### Finding the share of Cl replaced by Br that gives KCl (CsCl type) a target refractive index

For KCl (CsCl type), the refractive index should come to 1.68, within 0.01. Calculations with PBEsol in Quantum ESPRESSO determine the share of Cl replaced by Br needed. Calculations are available only at the following settings: 0, 25, 50, 75 and 100 %.

We start at 100 % and obtain 1.73. Starting at an extreme setting gave a value above the target. The remaining candidates therefore all lie on one side, and 75 % is tried next. The result is 1.71. Moving further in the same direction, to 25 %, gives 1.66. Drawing a straight line through the last two results puts the target near 45 %. At the nearest setting, 50 %, the result is 1.68. Here the result meets the tolerance, and the search ends.